At which pressure does the lattice parameter c of YAl7N8 (P4/mmm) come to 16.3639 Å, within 0.0040 Å? I used PET-OMAD-S calculations in UPET 0.3.1 to find out. Only the settings 0, 1.5, 3 and 4.5 GPa are open to calculation here.

A first calculation at 0 GPa gives 16.3948 Å. So far the value is too high. Since pressure usually shortens the lattice parameters, I moved to 1.5 GPa, which gives 16.3659 Å. The result meets the target of 16.3639 Å within the tolerance, so the search ends after two runs.